This page records a search for the biaxial strain in its plane that brings the film height of Sb4Te3S3 (single layer) to 7.309 Å (tolerance 0.006 Å), using PBE as implemented in VASP 6.6.1. The setting may take the values 0, +0.5, +1 and +2 % and no others.

The search begins at 0 %, where the result is 7.428 Å.
The value from the first run, taken at an end of the range, was too high. Since the search cannot go further in that direction, it proceeds to +1 %, where the value is 7.366 Å.
According to a straight line through the last two values, the target should be met at roughly +1.92 %. The run at +2 %, the nearest setting available, gives 7.307 Å.
The tolerance is satisfied with this run, which concludes the search after three runs.